Calculations with PET-MAD-S 1.6 in UPET were used to find the biaxial strain in the (001) plane at which AlGa7Sb8 (Pmm2) attains a volume per atom of 28.54 Å³, within 0.04 Å³. The settings available for the runs are limited to -2.4, -1.6, -0.8 and 0 %.

The first run, at 0 %, gave 28.99 Å³.

The result up to this point was too high. This, together with the fact that stretching a crystal usually gives it more volume, led to −1.6 % being calculated next, and 28.51 Å³ was obtained.

This lies within the tolerance, and the search was ended after two runs.

Between the runs, exactly 28.54 Å³ is reached by interpolation at about −1.500 %.